## Searching among crystals of three elements for a target elastic constant C44

The question is which of 11 crystals of three elements reaches an elastic constant C44 of 22.02 GPa, to within 1.00 GPa. Each candidate is calculated in turn using MACE-MPA-0+D3(BJ) in MACE.

Earlier calculations provide the volume per atom of each candidate, as listed below.

| candidate | structure | volume per atom (Å³) |
|---|---|---|
| LuScO3 | R32 | 12.54 |
| Al5As3P2 | R3m | 21.66 |
| Hf3SnO8 | P-43m | 11.09 |
| GeSnO3 | R32 | 12.57 |
| MgSn3O4 | P4mm | 17.68 |
| LiInS2 | R-3m | 18.10 |
| K2PtI4 | P4/mmm | 41.51 |
| AlInSe3 | R32 | 22.75 |
| Hg4Te3Se | R3m | 33.98 |
| CdHg4S5 | I-4m2 | 25.94 |
| Ga2SeS | P-6m2 | 23.53 |

The next candidate was chosen using a trend from earlier results for crystals of three elements: a larger volume per atom mostly goes with a lower elastic constant C44.

1. The first calculation, for LuScO3, gives 85.93 GPa.
2. The result is above the target, so we choose a crystal with a larger volume per atom, namely Hg4Te3Se (33.98 Å³). It gives 10.69 GPa.
3. Because this is too low, we move to a smaller volume per atom and calculate CdHg4S5, whose volume per atom is 25.94 Å³. This gives 22.06 GPa.

The result matches the target of 22.02 GPa within the tolerance, so this crystal is the one sought.